### Adjustment of the strain along the line at right angles to a shortest lattice vector under uniaxial stress for a chosen minimum direct gap of Al4TeSe2S (single layer)

Calculations with VASP at the PBEsol level were used to find the strain along the line at right angles to a shortest lattice vector under uniaxial stress for which the minimum direct gap of Al4TeSe2S (single layer) lies within 0.008 eV of 1.491 eV. Only a fixed set of settings could be run, namely 0, +1, +2 and +4 %.

I began at 0 %, which gave 1.414 eV. Since the first result, taken at the outermost setting, was too low, only one direction was left to explore. The next run used +2 % and returned 1.496 eV.

This falls within the tolerance, and the search was complete. Between the runs, the value of 1.491 eV would be met exactly at roughly +1.88 %.